Finding the strain along a shortest lattice vector under uniaxial stress that gives WS2 (single layer) a set mean nearest-neighbour distance

For WS2 (single layer), the strain along a shortest lattice vector under uniaxial stress that gives a mean nearest-neighbour distance of 2.4147 Å, within 0.0004 Å, is sought with MACE-MPA-0 calculations in MACE. Available settings for runs: 0, +1.5, +3 and +4.5 %, and none in between.

The search starts at +4.5 % and gets 2.4121 Å. The first run sat at the edge of the settings and fell short. Only one side is left to try. +3 % comes next and yields 2.4149 Å.

That meets the target of 2.4147 Å within tolerance. The search stops here, after two runs. Interpolation between the runs gives about +3.11 % for exactly 2.4147 Å.